The target is a lattice parameter b of 3.368 Å for NiPdSiGe (Pm), within 0.003 Å. The setting to vary is pressure. Each run uses PBEsol in VASP. The settings at which a calculation may be performed are restricted to 0, 3, 6 and 9 GPa.

Start at 0 GPa. The result is 3.427 Å. So far the result was too high. It is known that pressure usually shortens the lattice parameters. That pointed to 3 GPa as the next setting. The run gave 3.407 Å. A straight line through the last two runs reaches the target at about 8.9 GPa. The nearest available setting is 9 GPa. It gives 3.370 Å. This result is within the tolerance. In total the search used three runs.